**A search over share of S replaced by Se for the wanted lattice parameter b of GaInS2 (single layer)**

Which share of S replaced by Se brings the lattice parameter b of GaInS2 (single layer) to 6.54 Å? We accept anything within 0.01 Å. To find out, we run PBEsol in GPAW. Nothing between the listed points is computed. The available settings are 0, 25, 50, 75 and 100 %.

At 0 %, the first run gives 6.41 Å. At the extreme setting used first, the computed value is too low. The remaining settings lie on a single side, and 25 % is taken next. It gives 6.47 Å. A linear estimate from the last two points puts the target near 54 %. We run at 50 %, the closest available setting. That gives 6.54 Å. That is close enough to the target. The search took three runs.